### Control of the density of Zn3Cd2S5 (R3m) through the biaxial strain in the (0001) plane

I searched for the biaxial strain in the (0001) plane at which the calculated density of Zn3Cd2S5 (R3m) equals 4.327 g/cm³ within 0.009 g/cm³. All runs used Stillinger-Weber in LAMMPS. I could run the calculations only at the following settings: 0, +1.2, +2.4 and +3.6 %.

The starting point was +1.2 %, where the value came out as 4.391 g/cm³. It is known that stretching a crystal usually lowers its density. Because the current value was too high, this pointed to +3.6 % as the next setting, and the run there gave 4.279 g/cm³.

A straight line through the last two runs reaches the target at about +2.6 %. The nearest available setting is +2.4 %, and it gave 4.330 g/cm³. Since this value lies within the tolerance, no further runs were needed, and the search took three runs in total.

All of the calculations discussed above are summarised in the following table in order of execution.

```
strain (%),density (g/cm³)
1.2,4.391
3.6,4.279
2.4,4.330
```